For ZnCu2GeTe4 (I-4), we want to find the pressure at which the minimum direct gap comes to 0.92 eV, within 0.01 eV. We answer this with calculations using HSE06 in VASP. Before these calculations, the crystal structures had been relaxed with r2SCAN. The settings available to us are limited to 0, 1.5, 3, 4.5 and 6 GPa, so the search has to stay within these values.

To start, we run the calculation at 0 GPa. It gives 0.74 eV. With 3 GPa, the next run gives 0.87 eV. We chose this setting because the first run, made at one end of the range, gave a value that was too low, which leaves only the settings on one side. If we draw a straight line through the last two results, it meets the target at roughly 4.2 GPa. We take the closest available setting, 4.5 GPa, and get 0.92 eV. We have reached 0.92 eV within the tolerance, and the search ends here.